Among 12 sheets that contain zirconium, a crystal is sought whose ionisation energy equals 5.659 eV to within 0.060 eV. Candidates are calculated one after the other with PBEsol in GPAW. Values of the mean nearest-neighbour distance, known from earlier calculations, are tabulated below for all candidates.

```
candidate     mean nearest-neighbour distance (Å)
ZrHfSn2N4Cl4                               2.2961
ZrPtSe2S2                                  2.4543
Zr3TiSe4S4                                 2.5202
ZrHf3Se7S                                  2.6256
ZrSn2S6                                    2.5526
Zr2TiSnS8                                  2.4859
ZrHfO4                                     2.0972
Zr2HfSeS5                                  2.5483
ZrHfSe3S                                   2.5977
Zr2HfSe6                                   2.6611
ZrHfTiSnS8                                 2.4832
Zr8TeSe3S12                                2.5651
```

The choice is guided by earlier results for sheets that contain zirconium, in which those with a larger mean nearest-neighbour distance mostly have a lower ionisation energy. Starting with Zr2TiSnS8, the calculation gives an ionisation energy of 6.326 eV. With the value too high, ZrHf3Se7S is chosen next for its larger mean nearest-neighbour distance of 2.6256 Å. Its result is 5.524 eV. A straight line through the last two results puts the target at a mean nearest-neighbour distance of about 2.6021 Å. ZrHfSe3S comes nearest among those left, at 2.5977 Å. It gives 5.620 eV. This crystal is therefore the one sought, and the search ends.